Screening crystals of space group Cm by band gap

Task: find, among 11 crystals of space group Cm, a crystal whose band gap is 1.900 eV (tolerance 0.080 eV). Method: LDA, program: Quantum ESPRESSO, one candidate per run. The structures used here are those relaxed with PBEsol. Known in advance for every candidate: the mean atomic mass.

| candidate | mean atomic mass (u) |
|---|---|
| CdHg2Te3 | 149.40 |
| LaAs3O8 | 40.97 |
| Cd2TeS | 96.12 |
| BiSbTe2Se2 | 123.98 |
| CdHg2Se3 | 125.08 |
| Ni7PtSiGe7 | 71.40 |
| CsLiMoO4 | 42.83 |
| Nb3Co6PtW3 | 106.07 |
| GaIn2P3 | 65.38 |
| Al2Ga2InN5 | 37.83 |
| CdHg2S3 | 101.63 |

The choice is guided by earlier results for crystals of space group Cm: in these, a higher mean atomic mass mostly comes with a smaller band gap.

1. The search begins with Cd2TeS, which gives 0.555 eV.
2. The last result is too low, so the next candidate has a lower mean atomic mass: GaIn2P3, with 65.38 u. It gives 0.613 eV.
3. Too low, so a lower mean atomic mass is chosen: LaAs3O8, at 40.97 u. Result: 1.885 eV.

The tolerance is met, and the search ends with this crystal.